Choice of share of Pd replaced by Ag for a set lattice parameter a of PdAsP (Cc)

This entry seeks the share of Pd replaced by Ag at which PdAsP (Cc) has a lattice parameter a of 6.8649 Å. A deviation of 0.0040 Å is accepted. The runs use LDA in the unnamed code. Only the settings 0, 8.33, 12.5 and 25 % are available for runs.

The search starts at 25 %. The value there is 6.9081 Å. The first setting tried was the outermost one available. The value it produced was too high. Only one direction is left open. The next run uses 12.5 % and returns 6.8817 Å. The last two runs define a straight line. It meets the target at about 4.5 %. At 8.33 %, the nearest setting, the value is 6.8636 Å. The result matches the target of 6.8649 Å within the tolerance. The search stops after three runs.